### Finding a crystal with a specified longitudinal speed of sound among crystals that contain germanium

The goal is a crystal with a longitudinal speed of sound of 8.652 km/s, within 0.080 km/s. The candidates are 10 crystals that contain germanium. We compute them one after another with PET-OMat-S in UPET 0.3.1. For guidance, the known mean atomic mass of each candidate appears below.

| candidate | structure | mean atomic mass (u) |
|---|---|---|
| Mn3Ge | Pm-3n | 59.4 |
| TiTaSi2Ge2 | F222 | 71.7 |
| Si3Ge2Sn | P3m1 | 58.0 |
| SiGe5N8 | R-3m | 35.9 |
| HfMn6Ge2Sn4 | P6/mmm | 86.8 |
| Si7Ge2SnC2 | Cm | 40.4 |
| CaGe2 | CdI2 type | 61.8 |
| Ca4SiGe7 | R3m | 58.1 |
| Ge5C3 | P-43m | 49.9 |
| SiGe7 | P-43m | 67.1 |

In earlier results for crystals that contain germanium, a higher mean atomic mass usually accompanies a lower longitudinal speed of sound. Candidates are chosen with this in mind.

Our first candidate, TiTaSi2Ge2, yields 6.023 km/s. The result is too low. We therefore pick a crystal with a lower mean atomic mass: Si7Ge2SnC2, at 40.4 u. It gives 6.649 km/s. This falls short of the target. The next candidate has a lower mean atomic mass. We choose SiGe5N8, with 35.9 u, which yields 8.655 km/s. The search is complete after three runs, as this crystal meets the target within the tolerance.